The question is which share of F replaced by H brings the density of NaF (rock salt) to 2.2 g/cm³, within 0.1 g/cm³. It is answered with PET-MAD-S 1.6 in UPET. The data set covers 0, 25, 50, 75 and 100 % and no other settings.

We start at 100 %. This gives 1.5 g/cm³. At the end setting of the first run, the value was too low. So the search can only move one way. 50 % comes next, with a result of 2.2 g/cm³. This is within the tolerance. The search ends here.